Identification of a crystal with a specified minimum optical phonon frequency among crystals of space group R3m

The minimum optical phonon frequency of 13 crystals of space group R3m is computed candidate by candidate at the r2SCAN level in VASP until a value of 146.88 cm⁻¹ within 7.00 cm⁻¹ is obtained. Values of the mean nearest-neighbour distance from earlier calculations are given below for all candidates.

```
candidate  mean nearest-neighbour distance (Å)
MgSiN2                                   1.779
InCdSbS                                  2.629
MgScGaO4                                 1.972
InCdAsS                                  2.573
B2SbAs                                   2.121
Mg2AsBr                                  2.551
InCdPS                                   2.536
GaBSbP                                   2.145
Al4GaAsP4                                2.374
Al5As3P2                                 2.403
RbBrO3                                   1.950
AlN                                      1.889
AlBN2                                    1.643
```

Among crystals of space group R3m, a lower minimum optical phonon frequency has mostly been found together with a larger mean nearest-neighbour distance in earlier work. The selection is guided accordingly. For InCdSbS, chosen as the starting candidate, the minimum optical phonon frequency is found to be 37.02 cm⁻¹. The result lies below the target, and the next candidate is therefore GaBSbP, whose mean nearest-neighbour distance is smaller at 2.145 Å. A value of 84.66 cm⁻¹ is obtained. Since this result is too low, a crystal with a smaller mean nearest-neighbour distance is selected next: AlN, with 1.889 Å, which gives 144.96 cm⁻¹. This result is within the tolerance, so this crystal was identified as the one sought.